At which pressure does the minimum direct gap of NaBrF (I4/mmm) come to 1.299 eV, within 0.007 eV? The following runs with rSCAN in Quantum ESPRESSO settle this. All structures were first relaxed with LDA and then used as they were. In this workflow the setting can take the values 0, 1.5, 3 and 4.5 GPa and nothing in between.

We start at 0 GPa and obtain 1.356 eV. With the first result too high and the first setting already at the edge of the range, there is only one direction left to search. Running 1.5 GPa next gives 1.303 eV. The result is within the tolerance, which ends the search.